**Which pressure gives MnTe (NiAs type) the Fermi velocity we want**

For MnTe (NiAs type), I look for the pressure at which the Fermi velocity comes to 3.258 ×10⁵ m/s, within 0.008 ×10⁵ m/s, using PBEsol in VASP 6.6.1. The available runs cover 0, 0.5, 1 and 2 GPa, with nothing in between.

My first run is at 0 GPa. It gives 3.300 ×10⁵ m/s. The first run was made at an extreme of the available settings, and the value obtained was too high. Only the settings on one side therefore remain, and 1 GPa is taken next. It gives 3.212 ×10⁵ m/s. A straight line through the last two runs reaches the target at about 0.48 GPa. The nearest setting available is 0.5 GPa, and it gives 3.262 ×10⁵ m/s. That is within the tolerance, and the search stops here.